## Finding the biaxial strain in the (100) plane that gives a target density for Ga8Sb3As2P3 (Pm)

The aim is the biaxial strain in the (100) plane at which Ga8Sb3As2P3 (Pm) has a density of 5.007 g/cm³ (tolerance 0.010 g/cm³). Runs were done with SevenNet-0 in SevenNet. Only -1.2, 0, +1.2 and +2.4 % can be run, and nothing in between.

I began at 0 % and got 4.941 g/cm³. Current result: too low. Stretching a crystal usually lowers its density, so the correction points one way, and -1.2 % is the next run. It gives 5.009 g/cm³. This meets the target within the tolerance. Total: two runs. The exact value 5.007 g/cm³ lies at about -1.16 %, by interpolation between runs.